Which of the crystals of space group Amm2 that contain palladium reaches the wanted density of states near the Fermi level

Among 8 crystals of space group Amm2 that contain palladium, which has a density of states near the Fermi level of 0.76 states/eV per atom, within 0.02 states/eV per atom? To find out, we calculated the density of states near the Fermi level of one candidate at a time with PBE in GPAW 26.7.0. The crystal structures used here had been relaxed beforehand with PBEsol.

The table below lists the mean atomic mass of each candidate, which is already known.

```
candidate   mean atomic mass (u)
AuPd5Sn2                     121
Co4NiPd3                      77
TiPdSi4                       44
CuAuPd4Sn2                   115
La2CuPdSi4                    70
Fe6CoPd                       63
PdPt5Ge3                     144
La2NiPdSi4                    69
```

For crystals of space group Amm2 that contain palladium, earlier results indicate that the density of states near the Fermi level is mostly lower where the mean atomic mass is higher. The choice of candidates follows this trend.

1. The first candidate is CuAuPd4Sn2, whose density of states near the Fermi level comes out as 0.40 states/eV per atom.
2. Too low a value calls for a lower mean atomic mass. The next candidate is Fe6CoPd, at 63 u, and it gives 0.76 states/eV per atom.

This crystal satisfies the target of 0.76 states/eV per atom, which ends the search.